Among 14 crystals of space group Fmmm, a crystal with a density of 3.2 g/cm³, within 0.5 g/cm³, is sought. Calculations with PBE in VASP are carried out for one candidate after another. Below, the mean atomic mass, already known for every candidate, is listed.

| candidate | mean atomic mass (u) |
|---|---|
| HfSi2N2 | 53 |
| Na2Pt3S4 | 84 |
| Sn | 119 |
| Ta3P2 | 121 |
| CaTb2F2 | 79 |
| Br | 80 |
| Pt | 195 |
| Ca | 40 |
| Cd | 112 |
| Ti2NbC3 | 37 |
| RbAs2 | 78 |
| Si3F2 | 24 |
| NaH4 | 5 |
| Na2H | 16 |

A trend known from earlier results for crystals of space group Fmmm was used: a higher mean atomic mass mostly goes with a higher density.

1. The first candidate is Sn, and its density comes out as 7.2 g/cm³.
2. With the result too high, Br is taken next, as its mean atomic mass of 80 u is lower. It gives 2.9 g/cm³.

The target of 3.2 g/cm³ is matched within the tolerance by this crystal, and the search was closed after two runs.